Selecting from crystals of space group Im-3 a crystal with a required lattice parameter a

The target is a lattice parameter a of 7.263 Å, within 0.100 Å, among 10 crystals of space group Im-3. Calculations with PBE+U in VASP were done for one candidate at a time. The mean atomic mass of each candidate is already known and is listed in the table below.

```
candidate    mean atomic mass (u)
CaCr3Co4O12                    31
Eu12Co6Pb                     125
BaMn3Co4O12                    36
CaCo3Sn4O12                    44
Gd12Fe6Sn                     123
SrCo3Ru4O12                    43
Mn4CdNi3O12                    35
Cr7AgO12                       33
Mn4Fe3AgO12                    34
YMn4Pd3O12                     41
```

For crystals of space group Im-3, earlier results suggest that a higher mean atomic mass usually goes with a larger lattice parameter a. This trend helped to decide which candidate to try next.

First, Gd12Fe6Sn was calculated, and the result is 9.892 Å. Since the result is too high, I moved to YMn4Pd3O12, whose mean atomic mass is lower at 41 u, and this gives 7.527 Å. The value is above the target, so the next candidate has a lower mean atomic mass. This is Cr7AgO12 (33 u), which gives 7.465 Å. As this is too high, a crystal with a lower mean atomic mass was needed, and CaCr3Co4O12, at 31 u, gives 7.338 Å. This is close enough to 7.263 Å to meet the tolerance, so this crystal is the one that was wanted.